The aim was to find which of 12 crystals with the cubic Laves structure had a density of states near the Fermi level of 0.71 states/eV per atom, within 0.05 states/eV per atom. The density of states near the Fermi level was calculated with WC in Quantum ESPRESSO for one candidate at a time. The following table gives the mean atomic mass of each candidate, which was known before the search began.

| candidate | mean atomic mass (u) |
|---|---|
| ZrCo2 | 69.7 |
| TaNb2 | 122.3 |
| ZrMo2 | 94.4 |
| TaZn2 | 103.9 |
| CaPt2 | 143.4 |
| HfZn2 | 103.1 |
| ZrV2 | 64.4 |
| CaAl2 | 31.3 |
| ZrNb2 | 92.3 |
| ZrZn2 | 74.0 |
| ZrW2 | 153.0 |
| TaV2 | 94.3 |

The choice of candidates was guided by earlier results for crystals with the cubic Laves structure, in which the density of states near the Fermi level was mostly lower where the mean atomic mass was higher. HfZn2 was calculated first, and its density of states near the Fermi level was found to be 1.16 states/eV per atom. Being too high, the result led to the choice of TaNb2, a crystal with a higher mean atomic mass of 122.3 u, which yielded 0.78 states/eV per atom. The value lay above the target, so the search moved to a higher mean atomic mass. For CaPt2, with 143.4 u, the calculation gave 0.72 states/eV per atom. With this result the search was complete, as the crystal met the target.